The question is at which thickness of a film with (11-20) faces the mean nearest-neighbour distance of NbP (WC type) reaches 2.4883 Å, within 0.0010 Å. Calculations with PBEsol in Quantum ESPRESSO answer it. Runs can be carried out at 6.6, 8.2, 9.9 and 11.5 Å and at no other settings.

The search starts at 6.6 Å. The result is 2.4615 Å. The first run was made at a setting at one end of the range, and its value was too low, so only settings on one side remain. The next run therefore uses 9.9 Å, which gives 2.4815 Å. The last step went the right way but not far enough. The next run is at 11.5 Å, further on. It gives 2.4880 Å. That meets the target of 2.4883 Å. No further runs are needed.

The runs described above are summarized in the next table. Their order is the order in which they were made.

| thickness (Å) | mean nearest-neighbour distance (Å) |
|---|---|
| 6.6 | 2.4615 |
| 9.9 | 2.4815 |
| 11.5 | 2.4880 |